Calculations with PBEsol in the unnamed plane-wave code, done one candidate at a time, are used to find which of 13 crystals of space group P4/mmm has a transverse speed of sound of 3.074 km/s within 0.080 km/s. The table lists the mean nearest-neighbour distance for each candidate, known from earlier calculations.

```
candidate    mean nearest-neighbour distance (Å)
BaCaHf2O6                                 2.2258
Sc3AuRu2                                  2.7497
Al2CoW                                    2.5065
InMo3                                     2.7333
NbAlRu2                                   2.6432
NbVC2                                     2.1478
In2TeSe                                   2.9967
Ti2AlW                                    2.7175
ZrHf2TiC2N2                               2.1856
Ti2Ru3W                                   2.6215
HfVB2                                     2.2580
TaAl5Rh4                                  2.5916
ZrHfSiB                                   2.5422
```

Among crystals of space group P4/mmm, a larger mean nearest-neighbour distance has mostly gone with a lower transverse speed of sound in earlier results, and the search uses this to choose. Starting with In2TeSe gives 1.884 km/s. The value is below the target. A candidate with a smaller mean nearest-neighbour distance, NbAlRu2 at 2.6432 Å, gives 3.552 km/s. On a straight line through the previous two results, the target falls at a mean nearest-neighbour distance of about 2.7445 Å. Next is Sc3AuRu2 (2.7497 Å), giving 2.561 km/s. From a linear estimate the target lies near a mean nearest-neighbour distance of 2.6946 Å. Among the candidates left, Ti2AlW at 2.7175 Å is closest. It returns 3.139 km/s. This crystal matches the target of 3.074 km/s and is the one that was looked for. The search ends after four runs.